Among 10 crystals that contain bromine, the aim is to find a crystal with a volume per atom of 27.444 Å³, within 0.600 Å³. Each candidate is calculated in turn, using PBEsol in the unnamed code.

The table below gives the mean atomic mass of each candidate, which is available before the search begins.

```
candidate       structure  mean atomic mass (u)
Cs2Ag4IBrCl4           Pm                  87.2
Na2Br3               R-3c                  57.1
Na3Li3CdBr8          C2/m                  56.1
TlBr            rock salt                 142.1
Cs2SeBr6            Fm-3m                  91.6
RbNaCuBr4           I-4m2                  70.2
RbAuIBr2              P-1                 113.8
Na2Li2AgBr2Cl3       Imm2                  43.4
Cs2Pb2I3Br3          Pmmm                 130.1
YCdBrO2            P2_1/m                  62.6
```

In earlier results for crystals that contain bromine, crystals whose mean atomic mass is higher mostly have a volume per atom that is larger, which serves as a guide for the selection.

Beginning with Cs2Pb2I3Br3, the workflow obtains a volume per atom of 44.676 Å³.

Since the result lies above the target, a crystal with a lower mean atomic mass is taken next: Na3Li3CdBr8, at 56.1 u, which gives 24.654 Å³.

A linear estimate based on the last two results points to a mean atomic mass of about 66.4 u, so RbNaCuBr4, whose mean atomic mass of 70.2 u is nearest among those left, is calculated next. It gives 35.378 Å³.

Drawing a straight line through the two most recent results places the target near a mean atomic mass of 59.8 u. The nearest remaining crystal is Na2Br3, at 57.1 u, which yields 27.823 Å³.

This crystal is therefore the one the search was looking for, and the search ends after four runs.